InN (wurtzite): which strain along [11-20] under uniaxial stress gives a longitudinal speed of sound of 5.451 km/s, to within 0.004 km/s? Calculations with PBEsol in Quantum ESPRESSO should answer this. We are restricted to 0, +1.2, +2.4 and +3.6 %. Any other setting cannot be run.

Run 1, at 0 %, gives 5.477 km/s.
An end setting was used first and its value is too high. Only one side is left to search, and +1.2 % comes next, with 5.452 km/s.
That meets the target of 5.451 km/s within tolerance. No further runs needed.